Which of 11 crystals that contain gallium has a minimum direct gap of 1.415 eV, within 0.050 eV, is determined by calculating the minimum direct gap for one candidate at a time with PBE+D3(BJ) in GPAW 26.7.0. All structures had previously been relaxed using PBEsol. Known values of mean atomic mass for all candidates are given in the following table.

| candidate | structure | mean atomic mass (u) |
|---|---|---|
| GaIn3P4 | Pmm2 | 67 |
| Ga3As2P | P3m1 | 65 |
| AlGaIn2O6 | P-6m2 | 42 |
| MgAlGa3CdS8 | R3m | 45 |
| AlGa2AsP2 | Imm2 | 51 |
| Ga5InN6 | Cm | 46 |
| Ga3In2As3P2 | Cm | 73 |
| Al5GaAs6 | Pm | 55 |
| AlGaIn2Se6 | Cm | 80 |
| GaInCu2S4 | I-4 | 55 |
| AlGa3As3P | Pm | 61 |

A trend is known from earlier results for crystals that contain gallium: a higher mean atomic mass mostly goes with a smaller minimum direct gap. It is applied here to guide the choice.

A value of 0.885 eV is calculated for the first candidate, Ga3As2P.

As the last value lies below the target, AlGa2AsP2, with a lower mean atomic mass of 51 u, follows. It yields 1.780 eV.

A higher mean atomic mass is sought because the last value is too high. The candidate Al5GaAs6 (55 u) is taken and gives 1.441 eV.

This crystal is therefore the one sought, and the search ends after three runs.